Calculations with r2SCAN in GPAW were run on 10 point defects in crystals that contain niobium, one at a time, to find one whose substitution energy reached 3.05 eV within 0.10 eV. Values of change in volume per atom from earlier calculations, one per candidate:

| candidate | crystal structure | defect | change in volume (%) |
|---|---|---|---|
| TaNbVN3 | R3 | Bi-doped, cell of 24 atoms | 3.8 |
| TaNbC | P3m1 | W-doped, cell of 27 atoms | −0.8 |
| NbP | I4_1md | Ti-doped, cell of 36 atoms | −0.1 |
| NbAsO5 | P4/nmm | Si-doped, cell of 28 atoms | −1.5 |
| Ta3NbC4 | P-6m2 | Cl-doped, cell of 32 atoms | 3.7 |
| Nb4As3P | C2 | W-doped, cell of 32 atoms | −0.6 |
| Nb3Ge | Pm-3n | Sb-doped, cell of 32 atoms | 1.1 |
| HfTaNbC3 | I4mm | W-doped, cell of 30 atoms | −0.6 |
| NbSi3C4 | P3m1 | Ga-doped, cell of 32 atoms | 1.4 |
| TaNbGa6 | P4/mmm | Zn-doped, cell of 32 atoms | −0.2 |

Previous results for point defects in crystals that contain niobium had shown that the substitution energy was mostly higher where the change in volume per atom was larger. This was used to pick candidates. First candidate: Zn-doped TaNbGa6. Its substitution energy came out as −0.10 eV. The last result was below the target. Next was Sb-doped Nb3Ge, chosen for its larger change in volume per atom of 1.1 %, and it gave −0.02 eV. Too low, so a crystal with a larger change in volume per atom was taken next: Bi-doped TaNbVN3 (change in volume per atom 3.8 %). It gave 7.46 eV. Since the value was too high, the next candidate needed a smaller change in volume per atom. Ga-doped NbSi3C4, at 1.4 %, was run and gave 1.18 eV. Result too low. Moved to a larger change in volume per atom with Cl-doped Ta3NbC4 (3.7 %): 3.06 eV. Its result lay within the tolerance, so this was the crystal looked for. The search ended after five runs.